Aim of these runs: find the biaxial strain in the (110) plane at which the density of BaTe (rock salt) comes to 5.098 g/cm³ within 0.020 g/cm³. Method: PBEsol, program: Quantum ESPRESSO 7.5. My calculations are restricted to -1.5, 0, +1.5 and +3 %, so the answer has to come from those runs.

At 0 % the first run gives 5.244 g/cm³.

The value so far is too high. Since stretching a crystal usually lowers its density, I moved to +1.5 %, which gives 5.148 g/cm³.

Right direction, too small a step. Next run at +3 %: 5.054 g/cm³.

Between +1.5 % and +3 % there is no further setting to try. Their results bracket 5.098 g/cm³, but neither falls within the tolerance. I note +3 % as the closest, with 5.054 g/cm³, and a linear estimate of about +2.3 % for where 5.098 g/cm³ would be reached.

Below is each run from the steps above, kept in the order I carried them out.

```json
[
  {"strain (%)": 0, "density (g/cm³)": 5.244},
  {"strain (%)": 1.5, "density (g/cm³)": 5.148},
  {"strain (%)": 3, "density (g/cm³)": 5.054}
]
```